### Adjusting biaxial strain in the (11-20) plane to reach a chosen density in SiGe (wurtzite)

Goal: a density of 4.028 g/cm³ (within 0.010 g/cm³) for SiGe (wurtzite), to be reached by adjusting the biaxial strain in the (11-20) plane. All runs used LDA in SIESTA. Runs were possible only at -2.4, -1.2, 0, +1.2 and +2.4 %.

Started at 0 %. Result: 3.949 g/cm³. Since the value was too low and stretching a crystal usually lowers its density, the setting was moved to −1.2 %. That run gave 4.023 g/cm³. The result lay within the tolerance, so the search stopped there.